This entry searches 15 point defects in crystals that contain zinc for one with a maximum gap near the Fermi level of 2.3 eV, within 0.1 eV. Each candidate is calculated in turn with LDA in SIESTA 5.4.2. The table below lists the change in volume per atom of each candidate, taken from earlier calculations.

```
candidate   crystal structure                                                             defect  change in volume (%)
Mg2ZnCdO4                P3m1                                                             25% Cl                 19.69
ZnS               zinc blende                                          N-doped, cell of 32 atoms                 -3.23
ZnCd3Se4                P-43m                                         Al-doped, cell of 32 atoms                  1.33
Zn3Cd2Te5               I-4m2                                                              10% I                  2.82
Zn3CdSe2S2               P3m1                                                           16.7% In                  4.88
ZnGaInTe4                 I-4                                         Li-doped, cell of 35 atoms                 -0.49
CdZnS2                 Cmc2_1                  12.5% Sb, −2% biaxial strain in the (10-10) plane                 -0.49
MgZnSe2                  P3m1                                                           5.56% Sb                  1.41
Na2MgZnAs2              P-4m2  Al-doped, −2% biaxial strain in the (001) plane, cell of 24 atoms                  0.90
ZnSiN2                    R3m                                                            14.3% B                 -3.19
ZnCdTe2                 P-4m2                                                           12.5% Bi                  2.58
ZnTe                 wurtzite                                         Si-doped, cell of 36 atoms                 -1.68
Zn3HgSe2S2               Amm2                                                           12.5% Sb                  2.14
Zn4SeS3                    Pm                                                           16.7% Cl                  3.31
Mg5ZnO6                  P2/m                                                            8.33% N                  0.82
```

The choice here is guided by earlier results for point defects in crystals that contain zinc, where a larger change in volume per atom has mostly come with a smaller maximum gap near the Fermi level.

Starting with Al-doped Na2MgZnAs2, the calculation gives 0.6 eV.

That is too low, so the next candidate has a smaller change in volume per atom: ZnSiN2 with 14.3% B, with -3.19 %. It gives 1.5 eV.

To bring the value up, a crystal with a smaller change in volume per atom is needed. N-doped ZnS, with a change in volume per atom of -3.23 %, gives 2.3 eV.

So this is the crystal in question, and the search stops after three runs.